We want the mean nearest-neighbour distance of Sn2Pb6Te5Se3 (Amm2) to come to 3.073 Å, give or take 0.001 Å, by changing the biaxial strain in the (001) plane. Each run is a calculation with PBEsol in VASP. Only the following settings are available for runs: -1, -0.5, 0, +0.5 and +1 %.

We begin at −0.5 % and obtain 3.071 Å.

The value so far is too low. Since stretching a crystal usually moves its atoms apart, the next setting should be +0.5 %. The run at +0.5 % gives 3.079 Å.

The results at −0.5 % and +0.5 % bracket the target. A run at 0 %, between the two, yields 3.076 Å.

Between −0.5 % and 0 %, which are adjacent settings, the result crosses the target of 3.073 Å. Neither of them is within the tolerance, however. Of the two, −0.5 % comes closest with 3.071 Å. Drawing a straight line between the two results, we would expect the target at about −0.30 %.

For reference, all runs are collected in the following table in the order they were made.

| strain (%) | mean nearest-neighbour distance (Å) |
|---|---|
| −0.5 | 3.071 |
| 0.5 | 3.079 |
| 0 | 3.076 |